### The mean nearest-neighbour distance of SrS (rock salt) as a function of share of S replaced by Se

To establish the share of S replaced by Se that gives SrS (rock salt) a mean nearest-neighbour distance of 3.1149 Å, within 0.0060 Å, a series of PBE calculations is run in Quantum ESPRESSO 7.5. Calculations are available only at 0, 25, 50, 75 and 100 %.

At 100 %, the starting point, the calculation gives 3.1472 Å. A value that is too high at the very edge of the range leaves only one direction open. Accordingly, 75 % is tried next, with a result of 3.1190 Å. The value is thus close enough to the target of 3.1149 Å, and the search concludes.